Among 8 crystals that contain arsenic, we look for one with a band gap of 0.378 eV within 0.030 eV, calculating the band gap with PBEsol in ABINIT for one candidate at a time. A relaxation with LDA provides the crystal structures used here. The mean atomic mass of each candidate is already known and appears in the following table.

| candidate | structure | mean atomic mass (u) |
|---|---|---|
| AlAs | Pa-3 | 50.95 |
| InAs | Pa-3 | 94.87 |
| Ga5AsP4 | R3m | 54.74 |
| SrPtAs | P6_3/mmc | 119.21 |
| BaSrPt2As2 | P-3m1 | 127.49 |
| Al2Ga3Sb3As2 | R3m | 77.83 |
| AlGaIn2As4 | Pmm2 | 78.25 |
| AlGaIn2As2P2 | Pmm2 | 67.27 |

Among crystals that contain arsenic, a higher mean atomic mass mostly goes with a smaller band gap, according to earlier results. The search uses this to pick the next candidate. The first candidate is InAs, and its band gap comes out as 0.000 eV. We continue with AlGaIn2As2P2, whose mean atomic mass is lower at 67.27 u, because the last result is too low. This yields 0.769 eV. The last two results, joined by a straight line, point to a mean atomic mass of about 81.30 u. Among the candidates left, AlGaIn2As4 with 78.25 u is nearest, and its result is 0.359 eV. With this value within the tolerance, the search has found its crystal after three runs.